To find a crystal among 11 crystals of two elements whose density equals 9.8 g/cm³ within 0.3 g/cm³, we calculated the density candidate by candidate using r2SCAN+SOC in the unnamed plane-wave code.

The table below gives the known mean atomic mass for every candidate.

```
candidate           mean atomic mass (u)
Ag3Sn (Pmmn)                         111
Al2Ru (Pnma)                          52
AgPt5 (P4/mmm)                       181
WSi2 (I4/mmm)                         80
LaIn3 (Cu3Au type)                   121
V2C (CdI2 type)                       38
Mo4C3 (Cmmm)                          60
V4C3 (Cmmm)                           34
Zr3Au (Pm-3n)                        118
Ba3P (P6_3/mcm)                      111
Na3P (ReO3 type)                      25
```

Earlier results for crystals of two elements show that those with a higher mean atomic mass mostly also have a higher density, and this trend guided the choice among the candidates.

The first candidate, V2C, gives a density of 5.9 g/cm³.

The value falls short of the target, and we therefore selected Mo4C3, whose mean atomic mass of 60 u is higher. Its calculation gives 8.9 g/cm³.

A straight line through the last two results puts the target at a mean atomic mass of about 67 u. Of those left, WSi2 comes nearest (80 u), and it gives 9.9 g/cm³.

Its value matches the target of 9.8 g/cm³ within the tolerance, so this is the crystal that was sought.